For Ta3Nb3V2N8 (P3m1), the aim was to find the biaxial strain in the (0001) plane at which the mean nearest-neighbour distance reaches 2.1667 Å, to within 0.0010 Å. The calculations were made with PBEsol in VASP 6.6.1. As it stands, we can compute results at -2.4, -1.6, -0.8 and 0 % and at no other settings.

I began at −1.6 %, which gave 2.1506 Å.
With the result too low, I relied on the fact that stretching a crystal usually moves its atoms apart. That points towards 0 %, which gave 2.1664 Å.
With this result the target is met within the tolerance, after two runs.